The pressure at which GeO2 (rutile) reaches the wanted maximum zone-centre phonon frequency without LO shift

The question was at which pressure the maximum zone-centre phonon frequency without LO shift of GeO2 (rutile) reaches 831.8 cm⁻¹, to within 3.0 cm⁻¹. I've tried to answer it with PET-OMAD-S calculations in UPET. The calculations can only be run at 0, 4, 8 and 12 GPa.

The first run, at 8 GPa, gave 850.1 cm⁻¹.
Since the result is above the target and one run says nothing about the direction, I ran a second calculation at 0 GPa, which came to 809.5 cm⁻¹.
Going by a straight line through the two most recent runs, the target should lie near 4.4 GPa. I used the nearest available setting, 4 GPa, which gave 830.3 cm⁻¹.
That falls within the tolerance, so no further runs were needed.